At which biaxial strain in its plane does the density of states near the Fermi level of TaTe2 (single layer) reach 0.953 states/eV per atom, within 0.006 states/eV per atom? This question is answered by calculations with LDA in GPAW 26.7.0. Each run must use one of the following settings: 0, +1.5, +3 and +4.5 %.

We begin at 0 % and obtain 1.038 states/eV per atom. An initial value above the target, obtained at the limit of the range, left settings on only one side to try. Next was +3 %: 0.928 states/eV per atom. The target is bracketed by the runs at 0 % and +3 %. A run at +1.5 %, which lies between them, gives 0.954 states/eV per atom. This agrees with the target of 0.953 states/eV per atom within the tolerance, which concludes the search after three runs.